Finding the biaxial strain in the (100) plane that gives Na2CuAgO4 (Amm2) the wanted density

At which biaxial strain in the (100) plane does the density of Na2CuAgO4 (Amm2) reach 3.928 g/cm³, within 0.005 g/cm³? We answer this with PBE calculations in VASP 6.6.1. We pick the answer from 0, +0.5, +1 and +1.5 %, because those are the only settings we can run.

Starting at 0 %, we obtain 3.962 g/cm³. The current value is too high. Physics tells us that stretching a crystal usually lowers its density. On that basis we pick +1 % next and get 3.892 g/cm³. From the last two runs, a linear estimate gives about +0.49 %. The nearest setting we can use is +0.5 %, and it gives 3.927 g/cm³. That is within the tolerance, so no further runs are needed.